The task: find one of 12 crystals that contain sulfur whose minimum direct gap is 1.14 eV, within 0.10 eV. We calculate candidates one by one with PBEsol in FLEUR MaX-R8.1. All structures are first relaxed with HSE06. Only then do we compute the values.

For all candidates the mean atomic mass is known in advance. Here it is:

\begin{tabular}{lr}
\hline
candidate & mean atomic mass (u) \\
\hline
Au2S (Pn-3m) & 142.00 \\
MgS (NiAs type) & 28.18 \\
AlCuS2 (I-42d) & 38.66 \\
Cu2HgSiS4 (I-42m) & 60.50 \\
ZnS (zinc blende) & 48.72 \\
ZnS (wurtzite) & 48.72 \\
CdS (P4\_2/mnm) & 72.23 \\
InCdPS (R3m) & 72.57 \\
Zn2SeS (P-4m2) & 60.45 \\
Mg5HgSe2S4 (P3m1) & 50.69 \\
MgS (wurtzite) & 28.18 \\
GeS2 (I-42d) & 45.58 \\
\hline
\end{tabular}

Earlier results for crystals that contain sulfur show that those with a higher mean atomic mass mostly have a smaller minimum direct gap. We use this to guide the choice.

We start with Zn2SeS. The result is 1.42 eV. Too high. CdS has a higher mean atomic mass, 72.23 u. Its result is 1.12 eV. So this crystal is the one we want. The search ends.